# The effective electron mass of crystals of space group P3m1: a screening

We search 12 crystals of space group P3m1 for one whose effective electron mass equals 0.718 mₑ within 0.020 mₑ. Each candidate in turn gets a calculation with GLLB-SC in GPAW. Before these calculations, the crystal structures were relaxed with rev-vdW-DF2. The table below lists the minimum direct gap of every candidate, taken from earlier calculations.

| candidate | minimum direct gap (eV) |
|---|---|
| HfSn2SeS5 | 1.982 |
| TiSn2SeS5 | 0.716 |
| Zr3Hf2Se3S7 | 1.828 |
| W3MoTe3Se5 | 0.802 |
| Ge2SbAsTe5 | 0.410 |
| ZrSn2SeS5 | 1.938 |
| GeBi3SbTe7 | 0.714 |
| Ge2SbAsSe5 | 0.418 |
| GeBiSb3Te7 | 0.435 |
| WMo3Te5Se3 | 0.730 |
| PtSn2SeS5 | 1.858 |
| YGe2SbTe5 | 0.901 |

The choice follows a trend from earlier results for crystals of space group P3m1: those with a larger minimum direct gap mostly have a larger effective electron mass. For W3MoTe3Se5, the first candidate, the calculated effective electron mass is 0.468 mₑ. A larger minimum direct gap should raise the value, so we try Zr3Hf2Se3S7 (1.828 eV) and find 0.708 mₑ. This value meets the target of 0.718 mₑ, so the search has found its crystal.